Screening crystals of space group Im-3m for a target bulk modulus

Which of 12 crystals of space group Im-3m has a bulk modulus of 181 GPa, within 7 GPa? We calculate the bulk modulus one candidate at a time with PET-OMat-S in UPET.

The candidates and their mean nearest-neighbour distances, known from earlier calculations, are listed below.

```json
[
  {"candidate": "Cs4CdPb3Br12", "mean nearest-neighbour distance (Å)": 3.1605},
  {"candidate": "ScZn3Ag4", "mean nearest-neighbour distance (Å)": 2.8281},
  {"candidate": "Ti4Co3Ni", "mean nearest-neighbour distance (Å)": 2.5846},
  {"candidate": "NaLi7", "mean nearest-neighbour distance (Å)": 3.0622},
  {"candidate": "Ta3Mo5", "mean nearest-neighbour distance (Å)": 2.7826},
  {"candidate": "Hf4Ni7Ge6", "mean nearest-neighbour distance (Å)": 2.5367},
  {"candidate": "Co4Si3Ge", "mean nearest-neighbour distance (Å)": 2.4436},
  {"candidate": "MnNi4Ge3", "mean nearest-neighbour distance (Å)": 2.5355},
  {"candidate": "Zr4Ni7Ge6", "mean nearest-neighbour distance (Å)": 2.5444},
  {"candidate": "Y3Mg4Sc", "mean nearest-neighbour distance (Å)": 3.2492},
  {"candidate": "Ti4Fe3Co", "mean nearest-neighbour distance (Å)": 2.5632},
  {"candidate": "Ti4Ni7Ge6", "mean nearest-neighbour distance (Å)": 2.4834}
]
```

Earlier results for crystals of space group Im-3m show that those with a larger mean nearest-neighbour distance mostly have a lower bulk modulus, and this guided the choice of candidates. The first candidate is ScZn3Ag4, whose bulk modulus comes out as 77 GPa. The result is below the target, so Co4Si3Ge, with a smaller mean nearest-neighbour distance of 2.4436 Å, is calculated next and gives 188 GPa. Since this result lies within the tolerance, the crystal is the one sought, and no further candidates were needed.